### A screen of crystals that contain nitrogen for a given formation energy

The aim is to find, among 11 crystals that contain nitrogen, one with a formation energy of −1.165 eV/atom (tolerance 0.050 eV/atom). Candidates are calculated one by one using r2SCAN+D3(BJ)+SOC in the unnamed code.

Values of mean nearest-neighbour distance from earlier calculations are listed for every candidate below.

```
candidate  structure  mean nearest-neighbour distance (Å)
TiMoN2         P-6m2                                 2.13
LaZrN2          R-3m                                 2.37
YZrN2           R-3m                                 2.32
Ta5Nb3N8        Amm2                                 2.19
ZnBeGe2N4        I-4                                 1.83
ZrHfTi2N4       Pmm2                                 2.17
Sn3N4         P6_3/m                                 2.03
HfTi2TaN4       Pmm2                                 2.15
ZrNb2CN2      I4/mmm                                 2.20
Ta7NbN8        P-6m2                                 2.20
Ti2RuMoN2       Imm2                                 2.07
```

Earlier results for crystals that contain nitrogen show that those with a larger mean nearest-neighbour distance mostly have a lower formation energy, and this guided the choice of candidates. The search begins with Ta7NbN8, whose formation energy comes out at −1.311 eV/atom. As the result falls short of the target, the next candidate has a smaller mean nearest-neighbour distance. ZrHfTi2N4 (2.17 Å) yields −1.876 eV/atom. Contrary to the rule of thumb, ZrHfTi2N4 ended up further from the target. Evidently mean nearest-neighbour distance is not all that counts. The search goes on. To bring the value up, a candidate with a smaller mean nearest-neighbour distance is needed. Sn3N4, whose mean nearest-neighbour distance is 2.03 Å, gives 0.167 eV/atom. Draw a straight line through the last two results. It reaches the target near a mean nearest-neighbour distance of 2.12 Å. The closest remaining candidate is TiMoN2 (2.13 Å), and it gives −1.150 eV/atom. That matches −1.165 eV/atom closely enough, so the search stops after four runs.